Using PET-MAD-S 1.6 in UPET 0.3.1, we calculate the volume per atom of Rb4VGaF12 (P-3m1) at several settings of the strain along [0001] under uniaxial stress, looking for the one that gives 16.805 Å³ within 0.030 Å³. Runs are available at -3, -1.5, 0, +1.5 and +3 % and at no other settings.

To begin, we try 0 %. The result is 16.448 Å³. Our current value is too low. Because stretching a crystal usually gives it more volume, the next run uses +1.5 %, and the result is 16.615 Å³. A linear estimate from the last two runs points to about +3.2 %. The nearest setting available is +3 %, and there the result is 16.784 Å³. This is within the tolerance of the target, so the search ends here after three runs.